This section searches 14 films that contain tellurium for one with an electron affinity of 3.256 eV. A deviation of 0.040 eV is allowed. Each candidate is calculated separately with HSE06@PBE in GPAW. A relaxation with PBEsol was done first. The calculations here use the resulting structures.

The next table shows one value per candidate. It is the band gap, taken from earlier calculations.

| candidate | crystal structure | film | band gap (eV) |
|---|---|---|---|
| Cs2TeI6(111) | Fm-3m | 20.1 Å | 1.89 |
| Zn2TeS(11-20) | P3m1 | 6.1 Å | 2.96 |
| Cd2TeSe(11-20) | R3m | 4.5 Å | 2.67 |
| Sn2PbTe2Se(11-20) | P3m1 | 4.4 Å | 1.41 |
| MgTe(110) | – | 12 Å, Te at the surface | 1.24 |
| GeSnTeSe(11-20) | R3m | 8.4 Å | 0.96 |
| Cd3Te2Se(100) | Imm2 | 6.8 Å | 2.24 |
| HgTe(10-10) | P3_121 | 10.4 Å | 0.93 |
| Mg3Te2S(11-20) | P3m1 | 8.7 Å | 3.24 |
| NaGaTe2(101) | I4/mcm | 15.5 Å | 1.22 |
| CsInTe3(010) | P2_1/c | 19.9 Å | 1.76 |
| Na2CdSnTe4(100) | I-42m | 4.1 Å | 2.06 |
| Sn3Te2Se(10-10) | P-3m1 | 15.1 Å | 0.27 |
| Zn3Te2S(10-10) | – | 11 Å, S at the surface | 2.28 |

Earlier results for films that contain tellurium show a trend. Those with a larger band gap mostly have a smaller electron affinity. We use this to guide the choice. First, MgTe(110) is calculated. The result is 3.921 eV. The value lies above the target. A crystal with a larger band gap is therefore next. This is Cd2TeSe(11-20), at 2.67 eV. The result is 3.320 eV. I drew a straight line through the last two results. It meets the target at a band gap of roughly 2.82 eV. Zn2TeS(11-20) is nearest to this, with 2.96 eV, and gives 3.199 eV. After three runs, no matching crystal was found. The search rule and the earlier results set the expected band gap between 2.67 eV and 2.96 eV. However, no untried candidate has a band gap in this interval. The nearest result belongs to Zn2TeS(11-20), with a value of 3.199 eV.